The question was which of these 13 films with (100) faces has an ionisation energy of 8.515 eV, give or take 0.100 eV. I ran the candidates one by one with PBEsol in Quantum ESPRESSO 7.5.

From earlier calculations, the candidates have the following mean nearest-neighbour distances.

| candidate | crystal structure | film | mean nearest-neighbour distance (Å) |
|---|---|---|---|
| SiO2(100) | P4_12_12 | 5.0 Å | 1.6313 |
| LiZnPS4(100) | I-4 | 5.7 Å | 2.1098 |
| AlFeF5(100) | Immm | 7.2 Å | 1.8044 |
| Hf2Ti2SO7(100) | – | 8 Å, S at the surface | 1.9353 |
| SnO2(100) | P4_2/mnm | 11.9 Å | 2.0434 |
| Ga3Sb2As(100) | I-4m2 | 4.2 Å | 2.5132 |
| AlInAs2(100) | Pmn2_1 | 4.2 Å | 2.4573 |
| YVO4(100) | I4_1/amd | 3.6 Å | 1.7996 |
| VSnO4(100) | Cmmm | 6.5 Å | 1.8795 |
| MgHg2Te2S(100) | Imm2 | 6.7 Å | 2.6168 |
| ZrTiO4(100) | C2/m | 12.1 Å | 1.9114 |
| Be2Cd3TeS4(100) | I-4m2 | 3.9 Å | 2.2205 |
| HfO2(100) | – | 7 Å, O at the surface | 2.0086 |

Among films with (100) faces, a larger mean nearest-neighbour distance mostly goes with a lower ionisation energy. That guides the choice here. First up was SnO2(100). The result was 8.043 eV. Too low. Next was Hf2Ti2SO7(100), with a smaller mean nearest-neighbour distance of 1.9353 Å. The result was 7.326 eV. The result for Hf2Ti2SO7(100) moved away from the target, against the rule of thumb. So mean nearest-neighbour distance isn't all that counts. I carried on with the search. A smaller mean nearest-neighbour distance is needed after this low result, and SiO2(100), at 1.6313 Å, is calculated next, giving 8.578 eV. This one fits, so I stopped here.